A search was made for the share of Pb replaced by Sn that brought the band gap of CsPbF3 (cubic perovskite) to 1.508 eV, within 0.060 eV, using calculations with PBEsol in VASP. Runs were possible only at the following settings: 0, 25, 50, 75 and 100 %.

At 50 %, the initial calculation yielded 1.793 eV.

This was higher than the target. A single result did not show in which direction to move, so the calculation was repeated at 0 %, which gave 2.583 eV.

Drawing a straight line through the two most recent results gave an estimate of about 68 %. At 75 %, the nearest setting available, the value was 1.544 eV.

This met the target of 1.508 eV within the tolerance, and no further runs were made.

The runs described above are listed below in the order in which they were made.

```json
[
  {"share replaced (%)": 50, "band gap (eV)": 1.793},
  {"share replaced (%)": 0, "band gap (eV)": 2.583},
  {"share replaced (%)": 75, "band gap (eV)": 1.544}
]
```